Which of 14 crystals of space group Cmm2 has a volume per atom of 20.719 Å³, within 0.800 Å³? The volume per atom is calculated for one candidate at a time, with PBE in CP2K 2026.2.

The mean atomic mass of each candidate is already known:

| candidate | mean atomic mass (u) |
|---|---|
| In8Te6SeS | 112.20 |
| NiWMo2 | 108.61 |
| Hf3Ge2PbC2 | 113.99 |
| Hf2SiGeO8 | 48.81 |
| TaWMo2Si8 | 65.11 |
| Zr3Ge2PbC2 | 81.27 |
| Ta2Si2Ge3C | 81.00 |
| TaNbW2O8 | 64.13 |
| SiGePb2O8 | 53.59 |
| Li3NbTe2S2 | 54.13 |
| WMoO6 | 46.97 |
| CrWO6 | 41.48 |
| Si3Ge2PbC2 | 57.59 |
| TaCu3Se2S2 | 74.21 |

For crystals of space group Cmm2, those with a higher mean atomic mass mostly have a larger volume per atom. This guides the choice.

Start with SiGePb2O8. The result is 11.798 Å³.

The value is too low. A higher mean atomic mass should help, so we try Zr3Ge2PbC2 (81.27 u). It gives 22.782 Å³.

Draw a straight line through the last two results. It meets the target at a mean atomic mass of about 76.07 u. So we try TaCu3Se2S2, whose mean atomic mass is 74.21 u. It gives 22.617 Å³.

The value is too high. A lower mean atomic mass should help, so we try TaWMo2Si8 (65.11 u). It gives 13.889 Å³.

Answer: none. After four runs, the wanted mean atomic mass should fall between 65.11 u and 74.21 u. None of the remaining candidates has a mean atomic mass in that interval. The nearest result was TaCu3Se2S2's, at 22.617 Å³.